We used GPAW 26.7.0 with PBE0@PBE to work out which thickness of a film with (11-20) faces gave AlN (wurtzite) an electron affinity of 2.71 eV, allowing 0.02 eV either way. All the crystal structures had been relaxed beforehand with PBE, and those were the structures the calculations used. Only the settings 4.7, 6.3, 7.8 and 9.4 Å are admissible for the calculations.

To begin with we ran at 6.3 Å, and the result was 2.42 eV. The value was below the target, but a single point did not show the direction, so we tried 7.8 Å next and got 2.31 eV. That was the wrong way. The next run was at 4.7 Å, on the opposite side, and came out at 2.70 eV. This result was close enough to the target of 2.71 eV, and the search ended after three runs.